### Finding the biaxial strain in the (001) plane at which Ge5C3 (Cm) has the desired density

For Ge5C3 (Cm), the biaxial strain in the (001) plane is sought at which the density equals 5.82 g/cm³ to within 0.01 g/cm³. The calculations use PBEsol in GPAW 26.7.0. Only the settings -1.5, 0, +1.5 and +3 % are available for runs.

A first run is made at 0 %. It gives 5.76 g/cm³.

As stretching a crystal usually lowers its density, and the present result is too low, the setting -1.5 % lies on the appropriate side. Its run gives 5.83 g/cm³. This agrees with the target of 5.82 g/cm³ within the tolerance. The search stops.